Among 12 crystals that contain silicon, a crystal is sought whose density is 5.91 g/cm³, within 0.50 g/cm³. Each candidate is calculated in turn with PBEsol, using VASP 6.6.1.

Known values of the mean atomic mass for the candidates are as follows.

```
candidate          mean atomic mass (u)
Zr2HfWSi4 (Pm)                       82
SiPb2 (fluorite)                    147
ZrHfSiO6 (P3m1)                      44
HfNbSiGe (Pmm2)                      93
ZrPtSi2 (Pmn2_1)                     86
TiPt6Si2 (P-6)                      142
ZrTi2VSi8 (Pmm2)                     39
Si11C (P3m1)                         27
ZrSiO4 (P4/nbm)                      31
PdPt5SiGe2 (Amm2)                   139
Zr2HfSi2GeN8 (Cm)                    43
TiSi2C3 (P6_3mc)                     23
```

Within crystals that contain silicon, earlier data show that crystals with a higher mean atomic mass mostly also have a higher density. This is used to direct the search. Starting with Zr2HfWSi4, the result is 8.42 g/cm³. As the value is above the target, ZrHfSiO6 is tried next, having a lower mean atomic mass (44 u). It yields 7.42 g/cm³. Since the result is too high, Si11C is chosen next for its lower mean atomic mass of 27 u. The result is 2.42 g/cm³. From a straight line through the last two points, a mean atomic mass of about 39 u is expected to meet the target. ZrTi2VSi8 comes closest at 39 u and gives 4.50 g/cm³. A linear estimate places the target at a mean atomic mass of about 47 u. Among the remaining candidates, Zr2HfSi2GeN8 is nearest with 43 u, and its result is 6.09 g/cm³. This crystal is the one sought, and the search ends here.